# Search among crystals that contain germanium for a given band gap

This experiment searches 9 crystals that contain germanium for a band gap of 4.0 eV, with a tolerance of 0.2 eV. The band gap of each candidate is obtained separately with PBE0 in VASP 6.6.1. Geometries were taken from a prior relaxation with PBE.

Below is the known mean atomic mass of every candidate.

| candidate | mean atomic mass (u) |
|---|---|
| Ge3N4 (P6_3/m) | 39.1 |
| Si3GeO8 (C2) | 23.7 |
| TiGe2SnO6 (P4/mmm) | 40.8 |
| Zn3GeTeSe2S (Pm) | 73.3 |
| SiGe (Ama2) | 50.4 |
| TiGe2O6 (C222) | 32.1 |
| Zr2SiGeO8 (Cmm2) | 34.3 |
| Ge3N4 (Fd-3m) | 39.1 |
| NaInGeS4 (P6_3) | 48.4 |

The choice is guided by earlier results for crystals that contain germanium: in most of them, a higher mean atomic mass is accompanied by a smaller band gap. Zr2SiGeO8 is calculated first, giving a band gap of 4.9 eV. The result exceeds the target. The next candidate therefore has a higher mean atomic mass: Ge3N4 (P6_3/m) (39.1 u), which gives 4.0 eV. The crystal sought has thus been found, and the search is complete.